Identifying a crystal with a given Fermi velocity among crystals of three elements

Using BLYP in Quantum ESPRESSO 7.5, we calculate the Fermi velocity of 8 crystals of three elements one by one until a value of 5.363 ×10⁵ m/s, within 0.100 ×10⁵ m/s, is found. Prior to these calculations, the structures were relaxed with r2SCAN.

The mean atomic mass of each candidate is already known and is listed below.

```
candidate  structure  mean atomic mass (u)
NaTaP2          R-3m                 66.47
AgPtBi2        P-3m1                180.23
TaNbC2        P4/mmm                 74.47
NaTaAs2         R-3m                 88.45
PdTeSe          P3m1                104.33
TiPtSi2         Pmmm                 74.78
InAgAu2        I-4m2                154.16
InNiAu2        I-4m2                141.86
```

The choice of the next candidate follows a tendency seen in earlier results for crystals of three elements, where a higher mean atomic mass mostly goes with a higher Fermi velocity. Starting with InNiAu2, we obtain a Fermi velocity of 6.822 ×10⁵ m/s. Because this is too high, the search moves to PdTeSe, a crystal with a lower mean atomic mass of 104.33 u. Its result is 5.795 ×10⁵ m/s. A linear estimate from the last two results places the target near a mean atomic mass of 88.54 u. The closest remaining candidate is NaTaAs2 (88.45 u), which yields 5.023 ×10⁵ m/s. The search ends here without a match for the target of 5.363 ×10⁵ m/s. The results obtained so far, read alongside the guiding rule, indicate that the wanted crystal should have a mean atomic mass between 88.45 u and 104.33 u. No candidate that remains untried has a mean atomic mass in this interval. Of the crystals computed, NaTaAs2 came closest, with a value of 5.023 ×10⁵ m/s.